**Selection by bulk modulus from crystals that contain barium**

For 9 crystals that contain barium I look for a bulk modulus of 67 GPa, allowing 2 GPa. The bulk modulus is calculated in UPET 0.3.1 with PET-OMAD-S, one candidate after another.

From earlier calculations, the candidates have the volumes per atom shown here.

```
candidate,volume per atom (Å³)
BaNaP (P-62m),27.68
BaSrAsI (R3m),37.44
BaGa3Pt (I4mm),21.36
BaMg2 (P6_3/mmc),32.44
Ba2HfO4 (I4/mmm),16.40
BaSrIN (R3m),28.28
BaAlSi (P-6m2),26.87
Ba2Li2Cd3Sn3 (Cm),26.46
BaZnPdAs2 (C2/m),21.56
```

For crystals that contain barium, earlier results show that a lower bulk modulus mostly comes with a larger volume per atom. This guides my choice among the candidates. A first calculation, for BaMg2, gives a bulk modulus of 21 GPa. Since the result lies below the target, I choose a candidate with a smaller volume per atom. It is BaZnPdAs2 (21.56 Å³), and the result is 58 GPa. From the last two results, a straight line points to a volume per atom of about 18.91 Å³. I take BaGa3Pt, whose volume per atom of 21.36 Å³ is the closest remaining, and get 67 GPa. The search is complete after three runs, since this is the crystal sought.